In this section, the share of Te replaced by Se was sought at which the mean nearest-neighbour distance of MgZnTe2 (P3m1) reached 2.62 Å to within 0.01 Å. The runs were made with AM05 in SIESTA 5.4.2. No settings other than 0, 16.7, 66.7, 83.3 and 100 % could be used for the runs.

A first run was made at 100 %. It gave 2.49 Å. The opening run sat at the limit of the available settings and fell short of the target. With every remaining setting lying on one side, 66.7 % followed and gave 2.52 Å.

The previous step had fallen short of the target while going in the right direction, so 16.7 % was taken next. It gave 2.62 Å. The result was therefore close enough to the target of 2.62 Å, and no further runs were made.

The runs described above are listed in the table below in the order in which they were carried out.

```
share replaced (%),mean nearest-neighbour distance (Å)
100,2.49
66.7,2.52
16.7,2.62
```